# Identifying a crystal with a prescribed mean nearest-neighbour distance among crystals that contain sulfur

The question considered here is which of 10 crystals that contain sulfur reaches a mean nearest-neighbour distance of 2.397 Å to within 0.030 Å. Calculations in VASP 6.6.1 with r2SCAN address it, candidate by candidate.

Each candidate is listed below together with its mean atomic mass, which is already known.

```
candidate	mean atomic mass (u)
Ba2SO (Cc)	81
Zn3Hg3TeS5 (P3m1)	90
SrMoS4 (I4_1/a)	52
NiHS2 (Cmcm)	31
Zn2SO (P-4m2)	45
HgPb2Te2S (P3m1)	150
SnPbTeS (P4/mmm)	121
Cd2SeS (I2_12_12_1)	84
Zn2BeHg3S6 (Cm)	78
LiIrS2 (P-3m1)	66
```

Earlier results for crystals that contain sulfur show that those with a higher mean atomic mass mostly also have a larger mean nearest-neighbour distance. This tendency guides the choice of candidates here.

Starting with HgPb2Te2S, the calculated mean nearest-neighbour distance is 2.858 Å.

To lower the result, a candidate with a lower mean atomic mass is selected, namely Zn3Hg3TeS5 (90 u). It yields 2.414 Å.

The deviation from the target lies within the tolerance. This crystal is accordingly the one sought, found after two runs.